Finding the pressure that gives CsCl (rock salt) a target lattice parameter a

For CsCl (rock salt), the goal is a lattice parameter a of 6.639 Å within 0.030 Å, and PBE calculations in GPAW are used to find the pressure that achieves it. Only the settings 0, 2, 4 and 6 GPa were available for the calculations, and any answer must be drawn from them.

We begin at 0 GPa, which yields 7.061 Å. The value so far was too high. Because pressure usually shortens the lattice parameters, the next run used 4 GPa, which gave 6.623 Å. The result falls within the tolerance, which ends the search after two runs. An interpolation between the runs places an exact value of 6.639 Å at roughly 3.85 GPa.